From a set of 12 crystals that contain palladium, a crystal with a mean nearest-neighbour distance of 2.775 Å (tolerance 0.010 Å) is sought. The calculations are carried out with r2SCAN in VASP, for one candidate at a time. Each candidate is listed below with its previously known mean atomic mass.

```
candidate    structure  mean atomic mass (u)
In4NiPd         P4/mmm                104.07
Cu3Pd3Sn2         R-3m                 93.41
Al3Pd4Si            R3                 66.84
PdPt            P4/mmm                150.75
CaPdTe          I4_1md                 91.37
Pd2Ge            P-62m                 95.16
NiAuPd4Sn2        Pmmm                114.85
AuPd              Imma                151.69
Ti3CoPd2Ge3       Amm2                 70.36
Na2PdAs2          Cmcm                 60.45
In3Pd12Pb        Im-3m                114.29
Co4NiPdS8        F-43m                 46.95
```

Previous results for crystals that contain palladium suggest that the mean nearest-neighbour distance is mostly larger when the mean atomic mass is higher, and the candidates are chosen accordingly.

The initial calculation, for Co4NiPdS8, returns 2.220 Å. Too low. The search turns to PdPt, whose mean atomic mass of 150.75 u is higher, and finds 2.774 Å. This crystal therefore meets the target of 2.775 Å within the tolerance and is the one sought.